In search of the right biaxial strain in the (0001) plane: the maximum zone-centre phonon frequency without LO shift of Mg2SiSnO6 (R3)

The aim here is to find the biaxial strain in the (0001) plane at which Mg2SiSnO6 (R3) attains a maximum zone-centre phonon frequency without LO shift of 675.02 cm⁻¹, to within 3.00 cm⁻¹. The answer comes from calculations with PBE, run in VASP 6.6.1. Within this study, a crystal can be computed at -1.5, 0, +1.5 and +3 % only.

Starting at -1.5 % gives a value of 693.50 cm⁻¹.

Since the first run already used an extreme setting and its result came out too high, there was no choice about the direction of the next step. That step was 0 %, with a result of 674.60 cm⁻¹. With this result inside the tolerance, the search is complete after two runs.